# Finding a crystal with a given refractive index among crystals of space group P6_3mc

This study searches among 11 crystals of space group P6_3mc for one with a refractive index of 1.52, to within 0.04, calculating candidates one by one with PBE in VASP. Earlier calculations provide the minimum direct gap for every candidate. These values are collected in the following table.

```
candidate	minimum direct gap (eV)
CdHOF	2.159
AsH4F	4.909
CdHClO	2.471
Si2GeC3	3.229
MgS	3.365
MgZnSe2	1.555
CdHSeCl	1.689
CdHBrO	1.600
PH4F	5.665
MgSe	2.546
MgO	3.464
```

Previous work on crystals of space group P6_3mc indicates that a larger minimum direct gap usually accompanies a lower refractive index. This relation helps decide which candidate to try next. We begin with AsH4F, for which the calculation gives 1.28. Since the last result is too low, MgS is chosen next for its smaller minimum direct gap of 3.365 eV. The calculation gives 2.01. The value is above the target. The next candidate therefore has a larger minimum direct gap: MgO, at 3.464 eV, gives 1.74. No untried candidate has a minimum direct gap between 3.464 eV and 4.909 eV, which is the range that the results and the search rule point to. The nearest value found was 1.74, for MgO. For this reason the search is closed without a match.